# Effect of pressure on the volume per atom of MoPBr (P-6m2)

At what pressure does the volume per atom of MoPBr (P-6m2) come to 17.5 Å³, within 0.1 Å³? Calculations with PBE+D3(BJ) in GPAW answer this. Results are available solely for 0, 1.5, 3 and 6 GPa.

The first run, at 6 GPa, gives 16.7 Å³. With the current value too low, the search moves to 1.5 GPa, because pressure lowers the volume per atom. This setting gives 17.5 Å³. As this lies within the tolerance, no further runs are needed. The search took two runs.